Shear modulus of crystals of space group P-4m2: search for a target value

Among 11 crystals of space group P-4m2, one with a shear modulus of 35.5 GPa, within 2.0 GPa, was sought. Each candidate was calculated in turn with r2SCAN in GPAW 26.7.0.

Earlier calculations had already given the volume per atom of every candidate. These values are listed below.

```
candidate    volume per atom (Å³)
Li2Zn2SbP                  18.293
Al3CuAs2Se2                22.330
Ga2AsP                     21.688
Ge3C                       16.970
In2SbP                     30.027
TlCuTe2                    31.342
CsKMgTe2                   41.880
Al3CuAs2Te2                25.068
B2SbAs                     15.789
Li2Ga2SiGe                 17.229
ZnCdTe2                    31.514
```

For crystals of space group P-4m2, a larger volume per atom had mostly gone with a lower shear modulus in earlier results, and this was used to decide which candidate to try.

First, B2SbAs was calculated: 110.1 GPa. This was too high, so a crystal with a larger volume per atom came next: ZnCdTe2, whose volume per atom was 31.514 Å³. It gave 19.0 GPa. A straight line through the last two results put the target at a volume per atom of about 28.666 Å³. Of the candidates left, In2SbP came nearest, at 30.027 Å³, and gave 26.7 GPa. Being too low, the result pointed to a smaller volume per atom. Al3CuAs2Te2 (25.068 Å³) was calculated next and gave 34.3 GPa. This one fell within the tolerance and was taken as the result of the search for 35.5 GPa.